# Searching among crystals of space group Pmn2_1 that contain selenium for a crystal with a chosen minimum optical phonon frequency

The aim is to find which of 8 crystals of space group Pmn2_1 that contain selenium has a minimum optical phonon frequency of 95 cm⁻¹, within 2 cm⁻¹, calculating one candidate at a time with MACE-MPA-0 in MACE 0.3.16. Each candidate's volume per atom, taken from earlier calculations, appears in the following table.

| candidate | volume per atom (Å³) |
|---|---|
| In2SeS | 27.0 |
| MnCoSeC | 12.3 |
| RuTeSe | 21.1 |
| Zn2TeSe | 26.6 |
| Co2SeC | 11.9 |
| FeTeSe | 18.7 |
| FeSeS | 14.8 |
| TiNbSe4 | 22.1 |

Guiding the choice is a rule from earlier results for crystals of space group Pmn2_1 that contain selenium: as volume per atom rises, minimum optical phonon frequency mostly falls.

For the first candidate, FeSeS, the minimum optical phonon frequency comes out at 132 cm⁻¹.

Since the result is above the target, RuTeSe is chosen next for its larger volume per atom of 21.1 Å³. Its result is 95 cm⁻¹.

The search is complete after two runs, since this crystal meets the target.